We search 8 crystals of space group P3m1 for a density of states near the Fermi level of 0.89 states/eV per atom, within 0.03 states/eV per atom. Candidates are calculated one by one with AM05 in VASP 6.6.1. The geometries come from an earlier relaxation with r2SCAN.

We already have the mean atomic mass for all candidates. The table lists it.

```
candidate,mean atomic mass (u)
Ta4PtSnC4,108.6
BaGeCO,59.5
Co3Ni4Cu3,60.2
PtSnPb4C4,119.1
Ga2InBi2Sb,132.3
SrGeCO,47.1
CuAg,85.7
TaNbN2,75.5
```

For crystals of space group P3m1, earlier results show that a higher mean atomic mass mostly goes with a lower density of states near the Fermi level. This guides the choice. PtSnPb4C4 is tried first. Its density of states near the Fermi level is 0.47 states/eV per atom. The value is too low. Next comes TaNbN2, whose mean atomic mass is lower, at 75.5 u. It gives 0.25 states/eV per atom. The result for TaNbN2 went the wrong way. The mean atomic mass does not fully control the result. The search continues. Since the value is too low, the next candidate has a lower mean atomic mass. That is BaGeCO, with 59.5 u. Its result is 0.89 states/eV per atom. So this crystal is the one. The search took three runs.